### Minimum direct gap of crystals that contain iodine: screening for a target value

Which of 13 crystals that contain iodine has a minimum direct gap of 3.28 eV, within 0.10 eV? The minimum direct gap is calculated with PBE in VASP 6.6.1, one candidate at a time. The formation energy of each candidate, taken from earlier calculations, is listed below.

```
candidate	formation energy (eV/atom)
CsRbI2 (R-3m)	-1.64
Ba3SrI4O2 (Cm)	-2.25
RbIO4 (I4_1/a)	-0.75
CsCdIBr2 (P4/mmm)	-1.23
CsTlI2 (P-3m1)	-1.19
YBi2IO4 (P4/mmm)	-1.97
BaMgI2F2 (Cm)	-2.56
Na3CuI4 (P-43m)	-1.03
CsPbI3 (cubic perovskite)	-1.13
Na2LiSbI6 (P4/m)	-0.88
LiAg2SbI6 (P4/m)	-0.33
Mn2PI (Cm)	-0.23
CsPbI2Cl (P4/mmm)	-1.27
```

Previous results show that, for crystals that contain iodine, the formation energies and minimum direct gaps mostly move in opposite directions: a higher formation energy goes with a smaller minimum direct gap. The choice was made accordingly.

RbIO4 is calculated first: 2.48 eV.

This is too low, so a crystal with a lower formation energy is taken next: CsCdIBr2, with -1.23 eV/atom. It gives 0.59 eV.

CsCdIBr2 does not follow the rule of thumb: its result moved away from the target. Factors besides the formation energy matter. Search continued. Since the result is too low, Ba3SrI4O2 follows, its formation energy being lower at -2.25 eV/atom. It gives 3.31 eV.

With this result the search ends, since this crystal is the one being looked for.